The task is to find, among 9 crystals with the antifluorite structure, a crystal whose Fermi velocity is 10.4 ×10⁵ m/s within 0.3 ×10⁵ m/s. Each candidate is calculated in turn with LAK, using VASP 6.6.1. Earlier calculations give the volume per atom of each candidate:

```
candidate  volume per atom (Å³)
In2Pt                     23.12
Si2Sn                     23.28
Ga2Pt                     18.03
Ga2Pd                     18.37
Al2Pt                     17.31
Al2Pd                     17.59
V2Ni                      14.84
Al2Au                     18.34
Fe2Ni                     14.53
```

Among crystals with the antifluorite structure, a larger volume per atom mostly goes with a higher Fermi velocity, as earlier results show. The search uses this to pick candidates. The first candidate is Al2Pd, with a Fermi velocity of 11.1 ×10⁵ m/s. Above the target: the next choice is V2Ni, with a smaller volume per atom of 14.84 Å³, giving 2.3 ×10⁵ m/s. The linear estimate from the last two results places the target near a volume per atom of 17.37 Å³. The closest candidate left is Al2Pt (17.31 Å³), which yields 10.4 ×10⁵ m/s. This crystal is the one sought, and the search ends.